Search among point defects in crystals that contain silicon for a crystal with a given change in volume per atom

Among 11 point defects in crystals that contain silicon, a crystal with a change in volume per atom of -4.108 %, within 0.400 %, was sought. Candidates were calculated one after another using MACE-MPA-0+D3(BJ) in MACE.

The following values of distance to the site's neighbours, one per candidate, came from earlier calculations.

```
candidate   crystal structure                      defect  mean distance to neighbours (Å)
MgSiN2                 Pna2_1   B-doped, cell of 32 atoms                            1.620
KAlSiO4                  P6_3                     12.5% N                            1.723
Si2Ge3SnN8                 Pm   B-doped, cell of 28 atoms                            1.575
Si3SnO8                  Cmmm  Ag-doped, cell of 24 atoms                            2.068
MgZnSi2As4                I-4                      25% Ga                            2.435
ScTaSi2O8               I-4m2  Ge-doped, cell of 36 atoms                            1.738
Li2Si2O5                 Ccc2   V-doped, cell of 36 atoms                            1.820
Ge2SiN4                 I-42d  Sb-doped, cell of 28 atoms                            2.014
CdCuAgSiS4                I-4  Tl-doped, cell of 32 atoms                            2.741
Si2GeN4                    Pm  Al-doped, cell of 28 atoms                            1.815
Si2CO6                     C2                      25% Sb                            1.998
```

The choice was guided by earlier results for point defects in crystals that contain silicon: in most of them, a larger distance to the site's neighbours came with a larger change in volume per atom.

The first candidate was Ag-doped Si3SnO8, with a change in volume per atom of 7.239 %. Being too high, the value called for a crystal with a smaller distance to the site's neighbours. B-doped Si2Ge3SnN8, at 1.575 Å, was chosen and gave -4.322 %. Its result lay close enough to the target of -4.108 %, so this was the crystal that was looked for.